The task is to find the share of Ti replaced by Co at which the product of resistivity and mean free path of Ti (hcp) reaches 6.30 ×10⁻¹⁶ Ω m², within 0.30 ×10⁻¹⁶ Ω m². We answer this with PBE calculations in VASP 6.6.1. Runs can only be done at the following settings: 0, 16.7, 50 and 100 %.

The first setting is 16.7 %, which gives 11.62 ×10⁻¹⁶ Ω m². We are above the target and do not yet know which way to go, so we also run at 50 %. That gives 11.50 ×10⁻¹⁶ Ω m². The direction was right but the step was too small. Going on to 100 %, we get 6.21 ×10⁻¹⁶ Ω m². The result lies within the tolerance, which completes the search.